Which of 16 crystals of space group P6_3/mmc has a density of 6.73 g/cm³, within 0.40 g/cm³? The density is calculated with PBEsol in VASP 6.6.1, one candidate at a time. For guidance, here is the known mean atomic mass of each candidate:

| candidate | mean atomic mass (u) |
|---|---|
| Ti2AlC | 33.7 |
| SnTe2 | 124.6 |
| TiAs | 61.4 |
| Pb | 207.2 |
| CaO | 28.0 |
| Ca | 40.1 |
| SbSe2 | 93.2 |
| AgCl | 71.7 |
| SnSe | 98.8 |
| Fe2Ge | 61.4 |
| KI | 83.0 |
| Rb | 85.5 |
| Nb2AlC | 56.2 |
| GaS | 50.9 |
| Lu2Tl | 184.8 |
| LiPdF3 | 34.1 |

Earlier work on crystals of space group P6_3/mmc links mean atomic mass to density. A higher mean atomic mass mostly comes with a higher density. The choice of candidates follows this.

For the first candidate, TiAs, the density is 6.07 g/cm³. This is too low. The next candidate should have a higher mean atomic mass. AgCl, at 71.7 u, gives 4.96 g/cm³. Contrary to the rule of thumb, AgCl moved the result away from the target. The mean atomic mass does not account for everything. More candidates follow. Since the result is too low, the next choice is SnSe, with a higher mean atomic mass of 98.8 u. The calculation gives 5.01 g/cm³. Since the result is too low, the next choice is Lu2Tl, with a higher mean atomic mass of 184.8 u. The calculation gives 12.03 g/cm³. By a linear estimate, the target corresponds to a mean atomic mass of about 119.9 u. Among those left, SnTe2 (124.6 u) is closest. The calculation gives 6.83 g/cm³. This crystal meets the target. No further candidates are needed.